Question: at what biaxial strain in the (001) plane is the density of TaReMo2P4 (Pmm2) equal to 9.817 g/cm³, within 0.020 g/cm³? Method: PET-MAD-S 1.6 calculations with UPET. The choice is limited to -2, -1, 0, +1 and +2 %, the only settings at which runs can be made.

We start at 0 % and get 9.707 g/cm³.

The value is too low. Since stretching a crystal usually lowers its density, the next setting to try is -1 %, which gives 9.822 g/cm³. That is close enough to the target of 9.817 g/cm³, and we are done after two runs.